A search over biaxial strain in the (001) plane for a target volume per atom of ZrNbO4 (P-4m2)

This section searches for the biaxial strain in the (001) plane that brings the volume per atom of ZrNbO4 (P-4m2) to 11.094 Å³, within 0.040 Å³. All runs use PBEsol in VASP 6.6.1. The calculations are possible at -2.4, -1.2, 0, +1.2 and +2.4 % and at no other setting.

The search starts at +1.2 %, where the result is 10.873 Å³. The current value is too low, and stretching a crystal usually gives it more volume. The next setting is therefore +2.4 %. It returns 11.074 Å³. The search stops here, with two runs in total, because this value matches 11.094 Å³ closely enough.